Which of 13 crystals of space group P3m1 has a density within 0.30 g/cm³ of 1.92 g/cm³? Candidates are calculated one by one with PBEsol in VASP.

The candidates and their known mean atomic mass are as follows.

| candidate | mean atomic mass (u) |
|---|---|
| Ag9Pd5 | 107.4 |
| Ti3SiO8 | 25.0 |
| AlIn3P4 | 61.9 |
| HfTiSi2C4 | 41.3 |
| Si4Sn5Pb7 | 134.8 |
| HfTi2MoN4 | 53.3 |
| Cd8TeSe4S3 | 89.9 |
| In4B4As3PN4 | 50.9 |
| GePb2Se3 | 120.7 |
| YAuS2 | 87.5 |
| Al3SbP2 | 44.1 |
| Mg3CdSeS3 | 45.1 |
| Ni5Cu3Sn4 | 79.9 |

Among crystals of space group P3m1, a higher mean atomic mass has mostly gone with a higher density in earlier results. The choice of candidates follows this trend. For the first candidate, HfTi2MoN4, the density comes out as 8.90 g/cm³. Above target. Next is Ti3SiO8, chosen for its lower mean atomic mass (25.0 u), with the result 1.86 g/cm³. With this result the target of 1.92 g/cm³ is met, and the search stops after two runs.